Among 10 crystals that contain gallium, we look for one with a Debye temperature of 194.1 K, to within 10.0 K. Each candidate is calculated in turn, with SevenNet-0 in SevenNet 0.13.0. We start from known values. Earlier calculations give the following volumes per atom:

```
candidate	volume per atom (Å³)
MgAlGa3CdO8 (R3m)	11.1
LuGaO3 (R-3)	11.8
ScZnGaO4 (Imma)	11.6
AlGaPt10P2 (Pmmm)	15.4
GaIn2Sb3 (Imm2)	34.3
YGaO3 (R3c)	11.7
LiGaSn2O6 (R3)	11.4
Zr6Ga2Pt (P-62m)	20.9
Ga2SiO5 (Pnma)	11.7
MgGa2Te4 (I-4)	33.2
```

Earlier results give a guide for crystals that contain gallium: when the volume per atom is larger, the Debye temperature is mostly lower.

First up is Zr6Ga2Pt, with a Debye temperature of 124.8 K. Since the result is below the target, we pick AlGaPt10P2, with a smaller volume per atom of 15.4 Å³. Result: 190.5 K. So this is the crystal we wanted, and the search ends here.